Search over biaxial strain in the (0001) plane for the mean nearest-neighbour distance of AlGaInP3 (P3m1)

AlGaInP3 (P3m1): the biaxial strain in the (0001) plane that gives a mean nearest-neighbour distance of 2.397 Å within 0.001 Å is sought. Each run uses PET-OMat-S in UPET. The available settings are -3, -2, -1 and 0 %, and no others can be run.

The starting run, at −3 %, yields 2.388 Å.

As stretching a crystal usually moves its atoms apart, a value that is too low calls for a step toward −2 %. That run gives 2.397 Å. The target is met within tolerance after two runs. No further runs.